The density of TaNbCo6 (P4/mmm) as a function of pressure

For TaNbCo6 (P4/mmm), the pressure is sought at which the density equals 11.652 g/cm³ within a tolerance of 0.030 g/cm³. The density is calculated with PET-OMAD-S using UPET. Calculations are available only at 0, 4, 8, 12 and 16 GPa.

The search begins at 0 GPa, where the result is 11.274 g/cm³. The value obtained so far is too low. Since pressure raises the density, the next setting is 8 GPa, which gives 11.659 g/cm³.

The value is thus close enough to the target of 11.652 g/cm³, and the search concludes. By interpolation between the runs, the exact target of 11.652 g/cm³ would correspond to about 7.85 GPa.